In this search, the setting that changes is the pressure, and the goal is a minimum optical phonon frequency of 76 cm⁻¹ for SiS2 (P3_221), within 1 cm⁻¹. All runs use HISS in the unnamed code. It helps to keep in mind that the calculations cover just 0, 1.5, 3 and 4.5 GPa, and nothing beyond these settings.

The first run, at 0 GPa, gives 64 cm⁻¹. The first run already used a setting at one end of the available range, and its result came out too low. That leaves only settings on one side to try, so the next run uses 3 GPa. It gives 76 cm⁻¹. The target of 76 cm⁻¹ has now been reached closely enough, and the search finishes after two runs.